### Biaxial strain in the (001) plane required for a target in-plane stress of Li6HS2I (C2)

Calculations with PBEsol in GPAW determine the biaxial strain in the (001) plane at which the in-plane stress of Li6HS2I (C2) comes to 1.4 GPa, within 0.1 GPa. The accessible settings are limited to -3, -1.5, +1.5 and +3 %.

The search begins at +1.5 %, giving 0.7 GPa. The current value is too low. It is known that more stretching needs more tensile stress, so the search moves to +3 % and obtains 1.4 GPa. This meets the target within the tolerance, and no further runs are needed.